The aim is to find which of 10 crystals that contain calcium has a bulk modulus of 29.73 GPa, to within 2.00 GPa. The bulk modulus is calculated with PBEsol in GPAW, one candidate at a time. Values of the formation energy for all candidates, obtained in earlier calculations, are collected in the table below.

```
candidate                  formation energy (eV/atom)
Ca2Y2As2C (P-6m2)                               −0.63
Ca2MgCd3Sb4 (Cm)                                −0.53
Ca4SbAsO (I4mm)                                 −1.71
CaCd2As2 (P-3m1)                                −0.58
CaCuO2 (P4/mmm)                                 −1.82
CsCaF3 (cubic perovskite)                       −3.47
CaMgTe2 (P3m1)                                  −1.05
CaAgTeF (P4/nmm)                                −1.87
CaLiGa (P-6m2)                                  −0.25
CaCdF4 (Cmmm)                                   −3.00
```

Previous work on crystals that contain calcium shows that a higher formation energy usually goes with a lower bulk modulus. Within crystals that contain calcium, this serves as a guide when choosing which candidate to calculate. First, CsCaF3 is calculated, giving a bulk modulus of 53.77 GPa. The value is too high. A crystal with a higher formation energy is taken next, CaCdF4 (−3.00 eV/atom), and gives 77.17 GPa. The value for CaCdF4 departs from the target, contrary to expectation from its formation energy. Other factors play a part, and the search proceeds. Since the result exceeds the target, CaMgTe2 is chosen next for its higher formation energy of −1.05 eV/atom. Its value is 30.10 GPa. The search therefore ends here, after three runs, with this crystal as the answer.